## Selection of a crystal with a specified band gap from crystals of space group P4_2/mnm that contain oxygen

The question addressed was which of 9 crystals of space group P4_2/mnm that contain oxygen attains a band gap of 2.9 eV, within 0.1 eV. The band gap was calculated successively for single candidates, using PBE with CP2K 2026.2. Structural relaxation had been performed with PBEsol before the calculations reported here. Known values of the mean atomic mass for the candidates are listed as follows.

\begin{tabular}{lr}
\hline
candidate & mean atomic mass (u) \\
\hline
SnO2 & 50.2 \\
Ta2CdO6 & 63.4 \\
CrO2 & 28.0 \\
VO2 & 27.6 \\
Na3AuO3 & 44.8 \\
HfO2 & 70.2 \\
Ta2MnO6 & 57.0 \\
CaTa2O6 & 55.3 \\
Na3AgO3 & 32.1 \\
\hline
\end{tabular}

For crystals of space group P4_2/mnm that contain oxygen, it was found earlier that the band gap is mostly larger where the mean atomic mass is higher. This trend is used in selecting candidates.

A first calculation for VO2 gave 0.0 eV. Since the last result was too low, a candidate with a higher mean atomic mass was taken. For Ta2CdO6 (63.4 u), 2.9 eV was obtained. The target of 2.9 eV is thus met within the tolerance, and the search is concluded after two runs.